## Finding the strain along [001] under uniaxial stress at which Ba2TiSnO6 (P4/mmm) reaches a given band gap

The task is to determine at which strain along [001] under uniaxial stress the band gap of Ba2TiSnO6 (P4/mmm) comes to 2.45 eV within 0.01 eV. Each run is a rev-vdW-DF2 calculation in CP2K 2026.2. We start from structures that had already been relaxed with r2SCAN. The setting cannot be varied freely here, because results can be obtained at -2.4, -1.2, 0, +1.2 and +2.4 % and at no other values.

Our first run is made at +2.4 %, and it gives 2.34 eV. The first run sat at the very edge of the available settings, and its value came out too low. That leaves only one direction in which to move, so the next run uses +1.2 %. The result is 2.38 eV.

If the last two results are joined by a straight line, the target falls at about -0.9 %. We calculate at -1.2 %, the available setting nearest to it, and get 2.45 eV. This is within the tolerance of the target, so the search ends here.

To close the exercise, the table below summarizes each run in the sequence in which it was made.

```json
[
  {"strain (%)": 2.4, "band gap (eV)": 2.34},
  {"strain (%)": 1.2, "band gap (eV)": 2.38},
  {"strain (%)": -1.2, "band gap (eV)": 2.45}
]
```